The aim here is to find the strain along [010] under uniaxial stress at which WP2 (C2/m) has a uniaxial stress of -7.210 GPa to within 0.700 GPa. We address this with PET-MAD-S 1.6 in UPET 0.3.1. Runs are available at -3, -1.5, +1.5 and +3 % and at no other settings.

Our first calculation was done at +1.5 %. It yields 3.267 GPa. The value so far is too high. Since more stretching needs more tensile stress, the next run moved to -1.5 %, which gave -3.805 GPa. The linear estimate based on the last two runs is about -2.9 %. Running at -3 %, the nearest setting on offer, gives -7.531 GPa. The result falls within the tolerance, so this setting is the one we keep.